The target is a density of 6.978 g/cm³, within 0.200 g/cm³. There are 12 crystals of space group Pmmm that contain silicon to choose from. Candidates are calculated one by one, using PBEsol in VASP 6.6.1.

Each candidate comes with a known mean atomic mass. The values are listed here.

| candidate | mean atomic mass (u) |
|---|---|
| SiSn3O8 | 42.68 |
| NiIr3Si8 | 71.67 |
| ZrHfSiSnO8 | 45.38 |
| NiRu3Si8 | 48.88 |
| Hf7NbSi8 | 97.94 |
| ZrSi2PbO8 | 40.22 |
| Hf7TaSi8 | 103.44 |
| ZrSiGeSnO8 | 36.55 |
| Hf7VSi8 | 95.32 |
| CsLaSi4 | 64.03 |
| ZrHfSi2 | 81.47 |
| ZrTaV2Si4 | 60.80 |

Earlier results for crystals of space group Pmmm that contain silicon show a trend. Those with a higher mean atomic mass mostly have a higher density. This guides the choice.

The first calculation is for NiIr3Si8. It gives a density of 8.107 g/cm³. This lies above the target. A lower mean atomic mass should help. ZrTaV2Si4 is taken next, with a mean atomic mass of 60.80 u. The result is 6.899 g/cm³. This is the crystal we were looking for.